Target formation energy among crystals that contain magnesium

The aim was to find which of 13 crystals that contain magnesium had a formation energy of -0.4081 eV/atom, within 0.0900 eV/atom. The formation energy was calculated for one candidate at a time with PBEsol in VASP 6.6.1. Each candidate's mean nearest-neighbour distance, known from previous calculations, is shown in the table below.

```
candidate     structure  mean nearest-neighbour distance (Å)
Mg2CoNi4RhC2     I4/mmm                               2.0474
Mg3MnZnCdO6          Cm                               1.9918
MgHgTe2            Imma                               2.9630
MgHF             P4/nmm                               2.0970
Mg3CdSeS3          Pmm2                               2.4734
Mg2HgS3            P3m1                               2.4630
Mg2Cd2Te2SeS       Pmm2                               2.6000
MgZn2CdO4          P3m1                               1.9909
Mg7SeS6            Imm2                               2.4534
MgFePb2O4          Pmmm                               2.0864
Mg3ZnSiGeO8        P3m1                               1.8072
Mg3ZnSi4O12          C2                               1.7049
Mg4MnN4           P-43m                               2.0513
```

Previous results for crystals that contain magnesium indicated that the formation energy mostly rose with the mean nearest-neighbour distance, those with a larger mean nearest-neighbour distance having a higher formation energy. The search followed this.

1. The search began with MgHF, which gave -1.7695 eV/atom.
2. The value was below the target. A larger mean nearest-neighbour distance was needed, and Mg2Cd2Te2SeS, at 2.6000 Å, gave -0.7458 eV/atom.
3. This was too low, so a crystal with a larger mean nearest-neighbour distance came next: MgHgTe2, whose mean nearest-neighbour distance was 2.9630 Å. It gave -0.3954 eV/atom.

That result was within the tolerance, and the search among the crystals ended with this one.